The question was at which share of Se replaced by S the mean nearest-neighbour distance of GeSe (Pnma) would reach 2.4633 Å, within 0.0040 Å, and we answered it with rev-vdW-DF2 calculations in VASP. Only the settings 0, 25, 50, 75 and 100 % are admissible for the calculations.

The first run, at 25 %, gave 2.5428 Å. That was too high, and from one run we could not tell which way to move, so we ran a second one at 75 %. It gave 2.4718 Å. The direction was right, but we had not gone far enough. We continued to 100 %, which came out at 2.4608 Å. This was close enough to 2.4633 Å, so no further runs were needed. Interpolating between the runs, we found that exactly 2.4633 Å would have been reached at about 94.3 %.